The task: find one of 12 crystals of space group Pmm2 whose effective electron mass is 0.32 mₑ, within 0.02 mₑ. We calculate candidates one by one with r2SCAN in VASP 6.6.1. PBE provides the relaxed structures. The calculations here start from them. Earlier work gives us the band gap for all candidates. The table collects them.

| candidate | band gap (eV) |
|---|---|
| BaSrHfTiO6 | 2.91 |
| KScHf2O6 | 3.33 |
| NbPb2BiO6 | 1.81 |
| CsRbNa4B2O6 | 3.72 |
| Mg2CdHgSe4 | 1.37 |
| TaPb2BiO6 | 1.77 |
| AlGaSbP | 0.50 |
| Ca2MgCdF8 | 5.46 |
| Al4As3P | 1.68 |
| Al3Ga3AsP5 | 1.73 |
| Sc5In3N8 | 1.33 |
| B4P3N | 0.91 |

We draw on earlier results for crystals of space group Pmm2. In these, a larger band gap mostly means a larger effective electron mass. That steers the choice.

First we calculate TaPb2BiO6. We get 0.57 mₑ. We need a lower value, so we move to a smaller band gap. Mg2CdHgSe4 has 1.37 eV and gives 0.14 mₑ. A straight line through the two latest results points to a band gap near 1.54 eV. The remaining candidate closest to this is Al4As3P (1.68 eV). The calculation yields 0.31 mₑ. This crystal fits the target of 0.32 mₑ. We end the search here.